## Adjusting biaxial strain in its plane to obtain a given mean nearest-neighbour distance for Mo2Te3S (single layer)

Aim: the biaxial strain in its plane that brings the mean nearest-neighbour distance of Mo2Te3S (single layer) to 2.574 Å, within 0.002 Å. Method: r2SCAN+SOC in the unnamed plane-wave code. My calculations are restricted to the settings 0, +1.2, +2.4 and +4.8 %, so I cannot evaluate any value in between.

I begin with a run at 0 % and obtain 2.567 Å. So far the value is too low. It is known that stretching a crystal usually moves its atoms apart. I therefore choose +2.4 % as the next setting and obtain 2.583 Å. I estimate the target at about +1.0 % with a straight line through the previous two runs. Running at +1.2 %, the nearest setting, I obtain 2.575 Å. This is close enough to 2.574 Å, so no further run is needed.